The task is to find which of 12 crystals that contain magnesium has a formation energy of −2.35 eV/atom, within 0.10 eV/atom. The formation energy is calculated for one candidate at a time with PBE in SIESTA.

Values of volume per atom for each candidate, from earlier calculations, are listed below.

| candidate | structure | volume per atom (Å³) |
|---|---|---|
| LiMgSn | half-Heusler | 22.7 |
| Mg3GaC | Pm-3m | 17.5 |
| Mg3Sc | Cu3Au type | 23.0 |
| Mg2Ag2CO | R3m | 14.8 |
| MgSe | NiAs type | 21.5 |
| MgCu2SiSe4 | Pmn2_1 | 22.9 |
| MgCuW2O8 | P2 | 11.3 |
| MgCuNF | P3m1 | 14.1 |
| MgTi | R-3m | 19.3 |
| Mg4HfSiO8 | F-43m | 10.9 |
| MgCr2O4 | I4_1/amd | 10.6 |
| LaMg2 | cubic Laves | 28.1 |

In earlier results for crystals that contain magnesium, volume per atom and formation energy mostly increase together. Candidates are chosen accordingly. For LiMgSn, the first candidate, the calculated formation energy is −0.11 eV/atom. Too high. Moving to a smaller volume per atom, the next run is MgCr2O4 (volume per atom 10.6 Å³), with a result of −2.30 eV/atom. With this result the target of −2.35 eV/atom is met. This is the crystal sought.